Search over share of Ga replaced by Al for a target volume per atom of Ga2AsN (P-4m2)

At which share of Ga replaced by Al does the volume per atom of Ga2AsN (P-4m2) reach 15.6 Å³, within 0.1 Å³? PBEsol calculations in VASP 6.6.1 are used to find out. No settings other than 0, 25, 50, 75 and 100 % can be run.

Starting from 25 % gives 16.2 Å³.
The result is above the target. A run at 75 % shows which way to move, giving 15.8 Å³.
The last step helped but fell short. The run at 100 %, further along, gives 15.6 Å³.
With the result this close to 15.6 Å³, within the tolerance, no further runs are needed. The search took three runs.

For reference, the full sequence of runs is tabulated below.

\begin{tabular}{lr}
\hline
share replaced (\%) & volume per atom (Å³) \\
\hline
25 & 16.2 \\
75 & 15.8 \\
100 & 15.6 \\
\hline
\end{tabular}